We want to find the uniaxial strain along x that brings the pressure of PbO (P4/nmm) to 0.78 GPa, give or take 0.06 GPa, using PBEsol in the unnamed plane-wave code. Runs can be done at -3, -2.4, -1.8 and -1.2 %, but not at any setting in between or beyond.

The search begins at -1.8 %, with a result of 1.18 GPa. The value we have is too high, and we know that stretching a crystal lowers the pressure in it. That points us to -1.2 %. This run gives 0.78 GPa. That is close enough to the target of 0.78 GPa, so the search ends after two runs.